For Si5Sn3 (C2/c), the strain along [100] under uniaxial stress is sought at which the mean nearest-neighbour distance equals 2.436 Å to within 0.001 Å. Each run uses PET-OMat-S in UPET. Calculations are available only at -3.6, -2.4, -1.2 and 0 %.

At 0 %, the first run yields 2.458 Å.

The value so far is too high. Since stretching a crystal usually moves its atoms apart, the next setting is -1.2 %, which gives 2.451 Å.

From a linear estimate through the last two points, the target lies at about -3.8 %. The run at the nearest available setting, -3.6 %, gives 2.436 Å.

This meets the target of 2.436 Å within the tolerance, and no further runs are needed.